# Screening crystals that contain selenium for a target value of the formation energy

From 12 crystals that contain selenium, a crystal is to be identified whose formation energy is -0.69 eV/atom, within 0.05 eV/atom. The formation energy is obtained one candidate at a time from PET-OMat-S+D3(BJ) calculations in UPET 0.3.1. Already known for all candidates is the mean atomic mass, listed in the table below.

| candidate | mean atomic mass (u) |
|---|---|
| Hf2Se3S (C2/m) | 104.3 |
| Mg6SeS5 (P-62m) | 32.1 |
| Te5Se (C2) | 119.5 |
| In4TeSe2S (P3m1) | 97.1 |
| Ge3SeS5 (P3m1) | 50.8 |
| Al4Se3S (P3m1) | 47.1 |
| HgPbSe2 (P3m1) | 141.4 |
| Bi6Te3SeS5 (Cm) | 125.1 |
| ZnSe (zinc blende) | 72.2 |
| GaSbSe3 (Pnma) | 85.7 |
| In4Se3S (P-6m2) | 91.0 |
| AlGa3Te2Se2 (Cm) | 81.2 |

Among crystals that contain selenium, a higher mean atomic mass has in earlier results mostly gone with a higher formation energy, and the search is guided accordingly.

For In4TeSe2S, the first candidate, the calculation gives -0.44 eV/atom.

The value is too high. Taking AlGa3Te2Se2 next, whose mean atomic mass is 81.2 u and thus lower, gives -0.42 eV/atom.

The rule of thumb fails for AlGa3Te2Se2, whose result moved away from the target. The mean atomic mass is thus not decisive on its own, and further candidates are calculated. As the value exceeds the target, the next candidate should have a lower mean atomic mass. This is ZnSe, at 72.2 u, which gives -0.66 eV/atom.

This crystal therefore satisfies the condition, and the search ends after three runs.